**Crystals that contain molybdenum screened by shear modulus**

Among 11 crystals that contain molybdenum, one is sought whose shear modulus lies within 5.00 GPa of 163.17 GPa. Each candidate is calculated in turn with PET-OMat-S in UPET.

The candidates and their formation energy, as obtained in earlier calculations, are set out below.

| candidate | structure | formation energy (eV/atom) |
|---|---|---|
| Hf6Ga2Mo | P-62m | -0.2246 |
| WMoC | R3m | -0.0565 |
| NbCoRuMo | Pmmm | 0.0045 |
| CoMoSi | half-Heusler | -0.2039 |
| Ta2Mo4CN5 | P3m1 | -0.5433 |
| Al3Mo5 | I4/mcm | -0.1207 |
| AgMo3 | Cu3Au type | 0.4056 |
| Nb2CrMo3 | R-3m | 0.0789 |
| Ta2Nb2WMoC3N3 | Cm | -0.5863 |
| Ni5IrWMo | Amm2 | -0.1013 |
| TaNbMoC2 | R3m | -0.4602 |

The choice is guided by earlier results for crystals that contain molybdenum: in most of them, a higher formation energy is accompanied by a lower shear modulus.

The calculation of Hf6Ga2Mo, as first candidate, yields 28.41 GPa. This is too low, so a crystal with a lower formation energy is taken next: Ta2Nb2WMoC3N3, with -0.5863 eV/atom. It gives 162.54 GPa. This crystal is therefore the one sought, and no further candidates are examined.